Search over share of Se replaced by S for the lattice parameter b of CdPb3Te2Se2 (R-3m)

Calculations with PET-OMAD-S in UPET were used to find the share of Se replaced by S at which the lattice parameter b of CdPb3Te2Se2 (R-3m) came to 4.334 Å, to within 0.003 Å. Runs were available for 0, 33.3, 50, 83.3 and 100 %, and only for these.

The first run, at 0 %, gave 4.357 Å.

Next came 50 %, which gave 4.324 Å. It was chosen because the first run, made at an extreme setting, had given a value that was too high, leaving settings on one side only.

A linear estimate from the last two runs put the target at about 35 %. The run was made at 33.3 %, the closest setting available, and gave 4.335 Å.

This lay close enough to 4.334 Å, and the search was ended after three runs.